The question is which of 9 crystals of space group I4mm has an effective electron mass of 0.59 mₑ, to within 0.01 mₑ. Candidates are calculated one after the other with PBE in VASP 6.6.1. Earlier calculations give the band gap of each candidate. The values are listed below.

| candidate | band gap (eV) |
|---|---|
| CaYGaO4 | 3.779 |
| Y4Br3ClO4 | 4.681 |
| ZrTiGe2O6 | 1.720 |
| Sr2CaHf2O7 | 3.601 |
| SrLuGaO4 | 3.494 |
| Sr4H4Br3Cl | 3.939 |
| Sr2CaTi2O7 | 1.844 |
| YBiTeO2 | 0.756 |
| Sr2CaZr2O7 | 3.139 |

The choice among candidates rests on a trend seen earlier for crystals of space group I4mm. There, a larger effective electron mass mostly accompanies a larger band gap. The search starts with Sr4H4Br3Cl, which gives 0.57 mₑ. This result is too low. A crystal with a larger band gap is taken next. This is Y4Br3ClO4, with a band gap of 4.681 eV, and it gives 0.60 mₑ. With this result the sought crystal is found. The search is complete.